Search among 11 crystals that contain arsenic for a density of 3.40 g/cm³, within 0.09 g/cm³. Method: LAK in VASP, one candidate per run. The mean atomic mass of each candidate is already known:

```
candidate,structure,mean atomic mass (u)
NaMgAs,P4/nmm,40.7
CaMg2As2,P-3m1,47.7
AlNi5As,P4/mmm,56.5
Li5MoAs2N,P4/mmm,32.7
ZnBiAsSe,R3m,107.1
Al2GaAs3,P3m1,58.1
GaIn3As2P2,Pmm2,78.2
AlIn3As4,P-43m,83.9
CuSiAsS,R3m,49.7
MgGeAs2,I-42d,61.7
AlAs,Pa-3,51.0
```

Earlier results for crystals that contain arsenic show that those with a higher mean atomic mass mostly have a higher density. This guides the choice of candidates. MgGeAs2 is calculated first: 4.01 g/cm³. A candidate with a lower mean atomic mass should bring the value down. The next one is AlAs, whose mean atomic mass is 51.0 u, and it gives 3.87 g/cm³. Above target. NaMgAs, whose mean atomic mass is lower at 40.7 u, gives 2.93 g/cm³. A straight line through the last two results puts the target at a mean atomic mass of about 45.9 u. Nearest among those left: CaMg2As2 (47.7 u), giving 3.36 g/cm³. This crystal matches the target of 3.40 g/cm³. The search ends after four runs.